For ZrHfSnS6 (P3m1), we want the biaxial strain in the (0001) plane that gives a mean nearest-neighbour distance of 2.541 Å within 0.002 Å. Calculations with PBE+D3(BJ) in GPAW 26.7.0 settle this. The set of possible settings is limited to -2, -1, 0, +1 and +2 %.

The search begins with a run at +1 %, which gives 2.566 Å. So far the result is too high, and stretching a crystal usually moves its atoms apart. That points to −1 % as the next setting. It gives 2.549 Å. A straight line through the last two runs reaches the target at about −1.9 %. The nearest available setting is −2 %, which gives 2.541 Å. The result lies within the tolerance, and the search is done after three runs.